Screening crystals of space group Cm for a target transverse speed of sound

Calculations with UPET 0.3.1 at the PET-MAD-S 1.6 level were carried out candidate by candidate to find which of 16 crystals of space group Cm has a transverse speed of sound of 3.939 km/s within 0.070 km/s. The table below gives the known mean atomic mass for all candidates.

| candidate | mean atomic mass (u) |
|---|---|
| YAlIn2N4 | 50 |
| ScGa2N3 | 38 |
| In4AsP3 | 78 |
| Al2GaIn2P5 | 51 |
| Ta4VCN4 | 84 |
| Zr4HfV2N7 | 53 |
| Zn4TeSe3 | 78 |
| Ga2InSb2As | 95 |
| Ta3W3C5 | 105 |
| AlIn2AsN2 | 60 |
| Y2ScAlGaN5 | 39 |
| Sc5InN6 | 35 |
| TaNb3Sb2As2 | 107 |
| Mg3Zn4Cd2Se9 | 71 |
| Ga5AsN4 | 48 |
| MgZnHg6Se2S6 | 103 |

In earlier results for crystals of space group Cm, crystals with a higher mean atomic mass mostly had a lower transverse speed of sound, which guides the selection here.

The search starts with Ga2InSb2As, which yields a transverse speed of sound of 2.273 km/s.

Since the result falls short of the target, we moved to a lower mean atomic mass and calculated Y2ScAlGaN5 (39 u), obtaining 3.355 km/s.

The value lies below the target, and the next candidate, Sc5InN6, has a lower mean atomic mass of 35 u. It yields 3.954 km/s.

This matches the target of 3.939 km/s within the tolerance, so this crystal is the one in question.